Among 14 crystals that contain silicon, one is sought whose effective electron mass lies within 0.03 mₑ of 0.19 mₑ. The effective electron mass is obtained candidate by candidate from r2SCAN calculations in the unnamed code. The following table gives, for each candidate, the band gap as found in earlier calculations.

```
candidate          band gap (eV)
Zn2SiGeAs4 (I-4)           0.987
Ge2SiN4 (Cc)               3.169
Cs2SiI5Br (I4mm)           0.629
Al2SiGeO7 (Cm)             4.550
TiSiSn2O8 (P3m1)           3.769
SiGeSnO6 (P1)              3.718
MgSiN2 (I-42d)             4.048
SiO2 (rutile)              6.512
Cd2SiGeAs3P (P1)           0.873
Mg2SiSnO6 (R3)             4.395
Li2ZnSiSe2S2 (C2)          2.704
K2SiF6 (Fm-3m)             8.602
Si6GeSnO16 (C2)            4.725
Cu2HgSiSe3S (Cm)           0.366
```

In earlier results for crystals that contain silicon, those with a larger band gap have mostly shown a larger effective electron mass. The search makes use of this.

For Al2SiGeO7, the first candidate, the effective electron mass comes out at 0.46 mₑ. With the result above the target, Zn2SiGeAs4 follows, having a band gap of 0.987 eV, which is smaller. Its result is 0.18 mₑ. That result is within the tolerance, and this crystal is therefore the one sought.